We searched for the thickness of a film with (11-20) faces that brought the electron affinity of MgZn2CdS4 (P3m1) to 3.653 eV, within 0.020 eV, using PBE calculations in GPAW 26.7.0. The available settings were 4, 6, 7.9 and 9.9 Å, and no runs were made at other values.

At 9.9 Å, the first calculation gave 3.785 eV. The opening run sat at one end of the range of settings, and its result was too high. That left settings on one side only, and the run at 7.9 Å that followed gave 3.766 eV. Going further in the same direction, we ran the calculation at 6 Å and obtained 3.645 eV. This was within the tolerance, and the search ended there.